### Dependence of the density of ZrCu (CsCl type) on strain along [111] under uniaxial stress

The aim is to find the strain along [111] under uniaxial stress at which the density of ZrCu (CsCl type) reaches 7.617 g/cm³, within 0.006 g/cm³. Calculations with WC in SIESTA are used to answer this. Because the runs were restricted to 0, +1.5, +3 and +4.5 %, intermediate settings are not considered here.

A first calculation is made at 0 % and gives 7.660 g/cm³. As the result is too high and stretching a crystal usually lowers its density, the search moves to +3 %. That run gives 7.582 g/cm³. A linear estimate based on the last two results gives about +1.7 %. At +1.5 %, the nearest available setting, the value is 7.618 g/cm³. In total three runs were needed, as this result falls within the tolerance.